This section identifies which of 11 crystals that contain tellurium has an elastic constant C33 of 75.0 GPa, within 2.0 GPa. The elastic constant C33 is calculated for one candidate at a time with PBE+D3(BJ) in VASP 6.6.1. Each candidate's volume per atom has been determined in earlier calculations. The values are as follows.

```
candidate,volume per atom (Å³)
LaBiTe2O (P4/nmm),28.61
InTe (R3m),35.17
BiSbTe3 (R3m),32.53
BeTe (wurtzite),21.78
Bi2Te2ICl (P3m1),34.79
SbTe (P-3m1),31.07
As2Te2ICl (P3m1),28.55
GaTe (P6_3/mmc),29.93
LaGaTe3 (P3m1),34.48
PtTeSe (P3m1),21.78
ReMoTe2S2 (P3m1),20.02
```

Earlier calculations on crystals that contain tellurium indicate that volume per atom and elastic constant C33 mostly move in opposite directions: a larger volume per atom usually accompanies a lower elastic constant C33. The candidates are chosen accordingly.

Calculated first, GaTe has an elastic constant C33 of 37.1 GPa. The value lies below the target. The search therefore moves to PtTeSe, with a smaller volume per atom of 21.78 Å³, and obtains 76.1 GPa. This crystal is therefore the one sought, and the search ends.